Choosing the pressure that gives Sr3Hf2O7 (I4/mmm) a wanted lattice parameter c

The question is at which pressure the lattice parameter c of Sr3Hf2O7 (I4/mmm) reaches 20.8949 Å, within 0.0200 Å. Calculations with PBE in VASP 6.6.1 answer it. Calculations are available only at 0, 2.5, 5, 7.5 and 10 GPa.

The first run is at 0 GPa. It gives 21.0299 Å. The last value was too high. It is known that pressure usually shortens the lattice parameters. We therefore try 5 GPa. With this setting the result is 20.7755 Å. A linear estimate from the last two runs puts the target near 2.7 GPa. The closest setting that can be used is 2.5 GPa. The run there gives 20.8977 Å. This is within the tolerance of the target. The search stops here.